### Locating the pressure at which Mg2IBr3 (P3m1) reaches a target mean nearest-neighbour distance

We search for the pressure at which the mean nearest-neighbour distance of Mg2IBr3 (P3m1) reaches 2.689 Å within 0.002 Å, using PBE+D3(BJ) calculations in VASP. The available settings are limited to 0, 1, 2 and 3 GPa.

The search begins at 0 GPa, which gives 2.721 Å.

We know that pressure usually brings the atoms closer together. As the present value is too high, the search continues with 2 GPa and obtains 2.688 Å.

This value is within the tolerance, which ends the search.

Between the runs, exactly 2.689 Å corresponds to roughly 1.94 GPa.